# Finding the biaxial strain in the (111) plane at which Ga8AsP7 (F-43m) attains a chosen density

This section concerns the biaxial strain in the (111) plane needed for the density of Ga8AsP7 (F-43m) to reach 4.082 g/cm³, within a tolerance of 0.010 g/cm³. I ran PET-OMat-S calculations in UPET 0.3.1 at successive settings. Calculations can be carried out only at the following settings: 0, +0.75, +1.5 and +2.25 %.

My first run used +0.75 % and gave a value of 4.108 g/cm³.

It is known that stretching a crystal usually lowers its density. As my value so far was too high, I moved to +1.5 %, where the calculation gave 4.060 g/cm³.

No available setting reached the target. The neighbouring settings +0.75 % and +1.5 % gave results on either side of 4.082 g/cm³, but neither fell within the tolerance. The closer of the two was +1.5 %, with 4.060 g/cm³, and a linear interpolation between them places the target at about +1.16 %.